## Search over share of Se replaced by Te for the work function of Ta3CrSe8 (single layer)

Ta3CrSe8 (single layer), work function. Want 4.922 eV, within 0.004 eV. Will scan share of Se replaced by Te. LDA calculations in the unnamed plane-wave code. We can compute at 0, 37.5, 50 and 100 % and at no other settings.

At 50 % the value is 4.957 eV. Over the target. A second setting is needed, 37.5 %. Result is 4.981 eV. Direction was wrong. Other side, 100 %, gives 4.924 eV. The result is within the tolerance. The search is finished after three runs.